This memo describes a search for the biaxial strain in the (11-20) plane at which ZnCd7S8 (P3m1) has a volume per atom of 24.03 Å³, with a tolerance of 0.03 Å³. The calculations use LDA in CP2K 2026.2. Calculations are available only at the following settings: -0.8, 0, +0.8 and +1.6 %.

An initial run is made at +0.8 % and gives 23.85 Å³. At this stage the result is too low. It is known that stretching a crystal usually gives it more volume. The search therefore moves to +1.6 %, where the value is 24.02 Å³. This is within the tolerance of the target, and the search ends.